Goal: a density of 6.205 g/cm³, within 0.070 g/cm³, among 10 crystals that contain chlorine. One candidate per run, calculated with GFN1-xTB in tblite.

The mean atomic mass is available for all candidates beforehand:

```
candidate           mean atomic mass (u)
Ag4BrCl3 (P-43m)                   77.22
CuAgCl2 (P3m1)                     60.58
LiAg3Cl4 (P-43m)                   59.04
Cu3BrCl2 (Immm)                    56.91
Cu2ICl (Pmc2_1)                    72.36
Cu5AuCl6 (R3)                      60.62
Ag3BrCl2 (Immm)                    79.07
Cu2ICl (R-3m)                      72.36
Ag2ICl (R-3m)                      94.52
CuCl (zinc blende)                 49.50
```

Among crystals that contain chlorine, earlier results show that a higher mean atomic mass mostly goes with a higher density. This guides the choice of candidates. The first candidate is CuAgCl2, with a density of 4.245 g/cm³. Too low. A candidate with a higher mean atomic mass is next, Ag2ICl (94.52 u), which gives 6.225 g/cm³. The search stops here, since this crystal matches 6.205 g/cm³.